## Picking, from films with (100) faces, a crystal with a chosen minimum direct gap

Suppose a minimum direct gap of 1.599 eV is required, within 0.050 eV. Which of 10 films with (100) faces provides it? We calculate candidates one at a time, using CP2K 2026.2 with LDA. From earlier calculations we already have the mean nearest-neighbour distance for every candidate:

| candidate | crystal structure | film | mean nearest-neighbour distance (Å) |
|---|---|---|---|
| B3AsN2(100) | Imm2 | 8.6 Å | 1.609 |
| GeSnTe2(100) | – | 12 Å, Sn at the surface | 2.851 |
| Ga2BSb2As(100) | Imm2 | 4.0 Å | 2.206 |
| TiSiO4(100) | Cmmm | 15.7 Å | 1.779 |
| GaIn2N3(100) | Cmc2_1 | 5.2 Å | 1.993 |
| Sn2SeS(100) | Pmn2_1 | 6.2 Å | 2.521 |
| Bi2SO2(100) | I4/mmm | 7.6 Å | 2.287 |
| SnSiO4(100) | Pmn2_1 | 5.9 Å | 1.747 |
| Si2Ge2SnC(100) | Imm2 | 3.8 Å | 2.013 |
| GePbTe2(100) | – | 12 Å, Pb at the surface | 2.881 |

For films with (100) faces, a larger mean nearest-neighbour distance mostly goes with a smaller minimum direct gap, as earlier results show. We use this to choose.

1. To start, we take TiSiO4(100), which gives 0.836 eV.
2. Too low, then. Next is B3AsN2(100), whose mean nearest-neighbour distance of 1.609 Å is smaller, and it yields 1.665 eV.
3. Next, a linear estimate gives a mean nearest-neighbour distance of about 1.623 Å, and SnSiO4(100), with 1.747 Å, is the closest candidate left. It gives 1.586 eV.

This is the crystal we were looking for, so the search ends.